**Determination of the shear strain between [1-100] and [11-20] that sets the mean nearest-neighbour distance of TiCr3Al2C2 (P3m1)**

Question: at which shear strain between [1-100] and [11-20] does the mean nearest-neighbour distance of TiCr3Al2C2 (P3m1) reach 2.1244 Å, within 0.0006 Å? Calculations with PBEsol in VASP are used to answer it. The available settings are restricted to 0, +1.12, +2.25 and +3.38 %.

The first run, at 0 %, gives 2.1361 Å. Because the starting setting lies at the edge of the range and its result is too high, the remaining settings all lie on one side. Of these, +1.12 % is run next and yields 2.1321 Å. By a linear estimate through the last two points, the target lies at about +3.3 %. The next run uses +3.38 % and yields 2.1243 Å. The value is within the tolerance. The search ends.